### Selecting a candidate by bulk modulus from crystals of space group R-3m that contain oxygen

Using MACE with MACE-MPA-0, 12 crystals of space group R-3m that contain oxygen are screened one at a time for a bulk modulus of 60.84 GPa, within 5.00 GPa.

For each candidate, the formation energy is already known from earlier calculations:

```
candidate,formation energy (eV/atom)
YSb5O12,-1.8529
Y2CO,-1.8244
LiAg3O2,-0.5938
Ba2TaSnO6,-2.7051
Mg2Ga3InO8,-2.1991
ScZn2Al3O8,-2.8047
Zr2Hf2GeO10,-3.0773
LiInAg6O4,-0.4092
KAsO2,-1.1714
BaMgC2O6,-2.3289
Zn2Al3InO8,-2.4472
RbLi6BiO6,-1.7938
```

Within crystals of space group R-3m that contain oxygen, the formation energy and the bulk modulus have tended to move in opposite directions: those with a higher formation energy mostly have a lower bulk modulus. This informs the choice.

A first calculation for Y2CO returns 123.02 GPa.

With the result too high, the search moves to KAsO2, whose formation energy is -1.1714 eV/atom, a higher value. It yields 79.50 GPa.

From the last two results, a linear estimate calls for a formation energy of roughly -0.8914 eV/atom. Next is LiAg3O2, with -0.5938 eV/atom, returning 60.35 GPa.

Target of 60.84 GPa met. This crystal is the one the search was after.